Tuning the surface energy of Al3AsN2 (Imm2) by varying the thickness of a film with (100) faces

Which thickness of a film with (100) faces brings the surface energy of Al3AsN2 (Imm2) to 0.820 J/m² within 0.010 J/m²? PBE runs in the unnamed code decide it. The settings are limited to 4.9, 6.6, 8.2 and 9.9 Å.

Beginning at 8.2 Å: 0.879 J/m². Too high, and the direction is not yet known, so a second run at 6.6 Å: 0.900 J/m².

Away from the target. Switching to the other side, 9.9 Å gives 0.824 J/m². That meets the target of 0.820 J/m² within tolerance after three runs. Search complete.

The runs are collected in the table below, earliest first.

```
thickness (Å)  surface energy (J/m²)
8.2                            0.879
6.6                            0.900
9.9                            0.824
```